The aim is to find the strain along [010] under uniaxial stress at which the volume per atom of ZrHf5N6 (P2/m) reaches 11.667 Å³, within 0.005 Å³. This is determined from PET-MAD-S 1.6 calculations in UPET 0.3.1. Only the following settings can be computed: -1, -0.5, 0, +0.5 and +1 %.

Starting at +0.5 %, the result is 11.739 Å³. The next run uses 0 % and gives 11.719 Å³. It was chosen because the value so far is too high and stretching a crystal usually gives it more volume. The linear estimate from the last two runs is about -1.30 %. The closest setting that can be run is -1 %, and it gives 11.666 Å³. This run is within the tolerance. No further settings are tried.